The task was to find the share of Zr replaced by Hf that brought the mean nearest-neighbour distance of Zr2CN (C2/m) to 2.2675 Å, within 0.0020 Å. Calculations were done with LDA in VASP. The search was limited to the settings for which runs were possible, namely 0, 33.3, 66.7, 83.3 and 100 %.

A first run at 83.3 % gave 2.2421 Å. As the value was too low and the direction unclear, we made a second run at 66.7 %. The result was 2.2516 Å. A linear estimate from the last two runs put the target near 39 %, so we ran at 33.3 %, the closest setting available. It gave 2.2518 Å. The direction was right but the step too small, so we tried 0 %. This gave 2.2689 Å. This was within the tolerance, and the search ended after four runs. Between the runs, interpolation gave about 2.7 % for exactly 2.2675 Å.